The electronic permittivity of LaIO (P4/nmm) should reach 4.983, within 0.004. The share of La replaced by Y needed for this is found by PBE+D3(BJ) calculations in VASP. Only the settings 0, 25, 50, 75 and 100 % are accessible to the calculations.

The first run, at 0 %, gives 5.005. With the value of the first run too high at the extreme setting, the search can proceed in one direction only. It continues with 50 %, giving 4.963.

A straight line through the last two runs reaches the target at about 26 %. The nearest available setting, 25 %, gives 4.983. The result is within tolerance, which ends the search after three runs.

The runs, listed in the order in which they were made:

| share replaced (%) | electronic relative permittivity |
|---|---|
| 0 | 5.005 |
| 50 | 4.963 |
| 25 | 4.983 |